Search among crystals of space group Cm that contain carbon for a target Young's modulus

Among 14 crystals of space group Cm that contain carbon, the search looks for a Young's modulus of 159 GPa, allowing 20 GPa. Each candidate is calculated separately with PET-MAD-S 1.6 in UPET. Previous calculations provide the following formation energy for the candidates.

| candidate | formation energy (eV/atom) |
|---|---|
| Zr4Hf4C3N5 | -1.69 |
| Si3Ge5C2 | 0.33 |
| Si2Ge3Sn2C | 0.41 |
| Ta2NbV2C5 | -0.65 |
| Si5GeSnC5 | 0.20 |
| TiNbCN | -1.26 |
| Hf4TaNb2C7 | -0.97 |
| HfTi5CN5 | -1.85 |
| TaSi4Ge4C | 0.31 |
| Si5Ge4SnC2 | 0.22 |
| Ta4VCN4 | -1.20 |
| Ta2V3CN4 | -1.18 |
| Si3Ge4SnPbC | 0.32 |
| ZrHf5C3N3 | -1.59 |

Earlier results for crystals of space group Cm that contain carbon show that those with a higher formation energy mostly have a lower Young's modulus. This guides the choice of candidates.

The calculation for Ta2NbV2C5 comes first and yields 360 GPa. Above target, so the next candidate is Si2Ge3Sn2C, with a higher formation energy of 0.41 eV/atom. It gives 98 GPa. By a linear estimate, the target corresponds to a formation energy of about 0.16 eV/atom. Among the remaining crystals, Si5GeSnC5 at 0.20 eV/atom is closest. It gives 294 GPa. A straight line through the last two results puts the target at a formation energy of about 0.34 eV/atom. Of the remaining candidates, Si3Ge5C2 comes nearest (0.33 eV/atom) and gives 172 GPa. This crystal is the one sought, and the search stops after four runs.